The goal is to find the pressure at which the mean nearest-neighbour distance of ZnAu2SiS4 (I-42m) comes to 2.2500 Å, give or take 0.0020 Å. The tool for this is r2SCAN, run in the unnamed code. The calculations could be run only at 0, 2, 4 and 6 GPa.

A first run at 0 GPa returns 2.2654 Å.

A known effect guides the next step: pressure usually brings the atoms closer together. The value so far is too high. So the search moves to 2 GPa. That run gives 2.2504 Å.

The value falls within the tolerance. With two runs, the search is complete.